# Biaxial strain in the (010) plane as a handle on the mean nearest-neighbour distance of W3MoS8 (Imm2)

Using GFN1-xTB in tblite, we vary the biaxial strain in the (010) plane for W3MoS8 (Imm2) until its mean nearest-neighbour distance comes to 2.4259 Å, within 0.0010 Å. Keep in mind that runs can be done only at 0, +0.75, +1.5 and +2.25 %.

We start at 0 % and obtain 2.4185 Å. Because stretching a crystal usually moves its atoms apart, a value that is too low calls for +1.5 % next. This run gives 2.4284 Å.

The target lies between the results at 0 % and +1.5 %, so we try +0.75 %, which lies between them. It gives 2.4233 Å. No setting meets the target of 2.4259 Å. The neighbouring settings +0.75 % and +1.5 % give results on either side of it, but neither falls within the tolerance. The closer one is +1.5 %, with 2.4284 Å. A straight line between the two results reaches the target at about +1.13 %.